Using WC in FLEUR, we calculate the minimum direct gap of 13 crystals that contain germanium one by one until we find a minimum direct gap of 3.0 eV within 0.1 eV. We did not relax the structures again, since they had already been relaxed with HSE06.

Below is the mean atomic mass of each candidate, known before the search starts.

```
candidate  structure  mean atomic mass (u)
Ca2GeO4       I4/mmm                    31
SiGe            P3m1                    50
La2MgGeO6        R-3                    47
CdGeP2         I-42d                    62
GeTe             R3m                   100
TiZn2GeO6         R3                    35
MgGeP2         I-42d                    40
Ge4Te3Se          Pm                    94
Ru4Si3Ge          R3                    70
GeO2            Pbcn                    35
Al2GeSe        I-42d                    51
GeS2           I-42d                    46
BeGeN2         I-42d                    27
```

Previous results for crystals that contain germanium indicate that the minimum direct gap is mostly smaller when the mean atomic mass is higher. That helps us choose among the candidates.

1. For Ru4Si3Ge, the first crystal we calculate, the minimum direct gap is 0.3 eV.
2. The result is below target, so BeGeN2, with a lower mean atomic mass of 27 u, is next. It gives 3.2 eV.
3. The linear estimate through the last two points is a mean atomic mass of about 30 u. We calculate Ca2GeO4, whose mean atomic mass of 31 u is closest, and get 3.8 eV.
4. Here the trend breaks down: Ca2GeO4 ends up further from the target. We keep in mind that the mean atomic mass is only a rough guide and continue. Being too high, the value called for a crystal with a higher mean atomic mass. GeS2, at 46 u, was chosen and gave 2.7 eV.
5. Drawing a straight line through the last two results, we expect the target at a mean atomic mass of roughly 42 u. We take MgGeP2 (40 u) and obtain 1.3 eV.
6. The value for MgGeP2 departs from the target, contrary to the guide. The mean atomic mass is evidently not the only thing that matters, so we keep searching. With the value too low, the next choice is TiZn2GeO6, which has a lower mean atomic mass of 35 u and gives 3.0 eV.

The search ends here, since this is the crystal we wanted.